# Control of the minimum direct gap of In2Ge2O7 (Fd-3m) by biaxial strain in the (110) plane

We sought the biaxial strain in the (110) plane at which the minimum direct gap of In2Ge2O7 (Fd-3m) reaches 1.19 eV, within 0.01 eV, using PBE calculations in the unnamed code. Calculations are available only at -1, -0.5, 0, +0.5 and +1 %.

The starting point was 0 %, which gave 1.16 eV. The result fell short of the target. A second run at -1 % was needed to see which way to move, and it gave 1.21 eV. A straight line through the last two runs reaches the target at about -0.60 %. The nearest available setting is -0.5 %, which gave 1.18 eV. The run at -0.5 % gave 1.18 eV, which meets the target of 1.19 eV. The search took three runs.